## Tuning the volume per atom of Si (diamond) by biaxial strain in the (111) plane

This section determines, by PBEsol calculations in VASP, the biaxial strain in the (111) plane for which the volume per atom of Si (diamond) is 20.23 Å³, within 0.07 Å³. The setting can take only the values -2.4, -1.2, 0, +1.2 and +2.4 %, and no others are available for calculation.

The initial run is made at 0 % and gives 20.07 Å³.
At this stage the result was too low. It is known that stretching a crystal usually gives it more volume. Accordingly, the search moved to +2.4 %, where the calculated value was 20.83 Å³.
The target lies between the results at 0 % and +2.4 %, so the next run is made at +1.2 %, between them. It gives 20.44 Å³.
No setting was found. The results for 0 % and +1.2 % enclose the target of 20.23 Å³ without either lying within the tolerance. A straight line between them meets the target at about +0.5 %. Of the two, 0 % gives the nearer value, 20.07 Å³.

A complete list of the runs, in the order in which they were made, is given in the table below.

| strain (%) | volume per atom (Å³) |
|---|---|
| 0 | 20.07 |
| 2.4 | 20.83 |
| 1.2 | 20.44 |